### Longitudinal speed of sound across crystals with the rock-salt structure: locating a match

Task: among 9 crystals with the rock-salt structure, find one with a longitudinal speed of sound of 9.22 km/s, within 0.30 km/s. The longitudinal speed of sound is calculated one candidate at a time with CHGNet 0.3.0 in the chgnet package.

Known from earlier calculations, the volume per atom values of the candidates are as follows.

```
candidate  volume per atom (Å³)
AlN                         8.4
GeTe                       27.2
MgSe                       20.8
SnSe                       27.8
GaAs                       20.1
YP                         22.9
TiC                        10.2
LaSb                       34.8
ScN                        11.6
```

In earlier results on crystals with the rock-salt structure, volumes per atom and longitudinal speeds of sound mostly move in opposite directions: a larger volume per atom, a lower longitudinal speed of sound. That guides the choice.

1. AlN comes first, with a longitudinal speed of sound of 9.90 km/s.
2. The last result is above the target, so the search moves to a larger volume per atom. ScN, with 11.6 Å³, gives 7.84 km/s.
3. A straight line through the last two results puts the target at a volume per atom of about 9.5 Å³. Closest among those left is TiC (10.2 Å³), which gives 9.18 km/s.

That matches 9.22 km/s within the tolerance, so this is the crystal.